## Workflow record: lattice parameter a of BAs (zinc blende) controlled by pressure

Runs with PET-OMat-S in UPET 0.3.1 were made to find the pressure at which BAs (zinc blende) had a lattice parameter a of 4.749 Å, within 0.006 Å. Calculations could be carried out only at 0, 3, 6 and 12 GPa.

A first calculation was made at 0 GPa. The result was 4.818 Å.

The current value was too high, and pressure usually shortens the lattice parameters. Accordingly, 6 GPa was chosen as the next setting. Its run gave 4.750 Å.

This met the tolerance, and no further runs were needed. In total, two runs were made.